Which biaxial strain in the (001) plane gives MnCdSeS (Cm) the wanted volume per atom

The goal is the biaxial strain in the (001) plane that brings the volume per atom of MnCdSeS (Cm) to 24.35 Å³, with a tolerance of 0.01 Å³. The runs use PBEsol in Quantum ESPRESSO 7.5. Our setup supports runs at -1.5, -1, -0.5 and 0 % only.

A first run at 0 % returns 24.53 Å³.

The current result is too high, and stretching a crystal usually gives it more volume. The next run therefore uses -1 % and yields 24.35 Å³. That is within the tolerance, which ends the search after two runs.